Finding the biaxial strain in the (001) plane that gives TaCuS3 (Pnma) a target volume per atom

At which biaxial strain in the (001) plane does the volume per atom of TaCuS3 (Pnma) reach 19.947 Å³, within 0.020 Å³? We answer this with r2SCAN calculations in VASP. The available settings are 0, +0.5, +1 and +1.5 %, and no others can be used for a run.

At +0.5 %, the starting point, the result is 20.028 Å³. The value so far is too high. Since stretching a crystal usually gives it more volume, the next run uses 0 %, which gives 19.945 Å³. That is within the tolerance, and the search ends here.